Which biaxial strain in the (11-20) plane gives MgO (wurtzite) a minimum direct gap of 4.202 eV, within 0.005 eV? This is determined with r2SCAN in VASP. No settings other than 0, +1, +2 and +3 % are available for runs.

Starting at 0 % gives 4.227 eV.

Run one, at the limit of the range, gave too high a value, which leaves the settings on one side. Of these, +2 % is next and yields 4.167 eV.

A straight line through the last two runs reaches the target at about +0.8 %. The nearest available setting, +1 %, gives 4.199 eV.

This meets the target within the tolerance. The search ends after three runs.